**A target elastic constant C12 among crystals of the CsCl type**

Let's search 13 crystals of the CsCl type for one whose elastic constant C12 comes to 58 GPa, within 4 GPa, calculating one candidate at a time with PET-OMAD-S in UPET.

So we start from what earlier calculations give for the mean nearest-neighbour distance of each candidate:

```
candidate  mean nearest-neighbour distance (Å)
ScCu                                    2.7795
AlCu                                    2.5593
NbMo                                    2.7661
CdPd                                    2.7806
AlPd                                    2.6346
LaIn                                    3.3630
TaMo                                    2.7669
GaRu                                    2.5878
InAg                                    2.9660
ScRh                                    2.7567
SrTl                                    3.4881
TaCu                                    2.6677
VMo                                     2.6295
```

Earlier results for crystals of the CsCl type show that those with a larger mean nearest-neighbour distance mostly have a lower elastic constant C12, so we use that to choose. Our first calculation is for InAg, which comes to 69 GPa. That is too high, so a crystal with a larger mean nearest-neighbour distance comes next: LaIn, with a mean nearest-neighbour distance of 3.3630 Å. It gives 57 GPa. The crystal LaIn meets the target with 57 GPa, after two runs.